Calculations with MACE-MPA-0 in MACE are used to find the biaxial strain in the (100) plane at which the volume per atom of K3Cd2Cl7 (I4/mmm) comes to 29.843 Å³, within 0.050 Å³. The available runs cover -2.25, -1.5, -0.75 and 0 % and nothing in between.

At 0 %, the first calculation yields 30.482 Å³.
It is known that stretching a crystal usually gives it more volume. With the current value too high, the search moves to −0.75 % and obtains 30.172 Å³.
A linear estimate from the last two results points to about −1.55 %. We run the nearest available setting, −1.5 %, and get 29.865 Å³.
This lies close enough to the target to end the search.